The question is which of 9 crystals of three elements has an effective electron mass of 0.49 mₑ, within 0.03 mₑ. The effective electron mass is calculated with LDA in Quantum ESPRESSO 7.5, one candidate at a time. The input structures had been relaxed with PBE+D3(BJ).

For reference, the table gives the band gap of all candidates. The numbers are from earlier calculations.

| candidate | band gap (eV) |
|---|---|
| HfSnO4 (P-3m1) | 2.2 |
| HfCdCl6 (R3) | 3.5 |
| WMo3S8 (P-6m2) | 0.7 |
| Mg2AsI (R3m) | 0.6 |
| MoTeSe (P6_3mc) | 0.5 |
| HfIN (R-3m) | 0.8 |
| ScAlO3 (R3m) | 2.6 |
| ScTaCl8 (P2) | 2.0 |
| WSeS (R3m) | 0.8 |

Among crystals of three elements, a larger band gap usually goes with a larger effective electron mass. The search uses this to pick the next candidate.

1. The search starts with HfIN. The result is 1.03 mₑ.
2. The value is too high. The next crystal, MoTeSe, has a smaller band gap of 0.5 eV. The result is 0.48 mₑ.

The result is within the tolerance of the target. This crystal is the answer, found after two runs.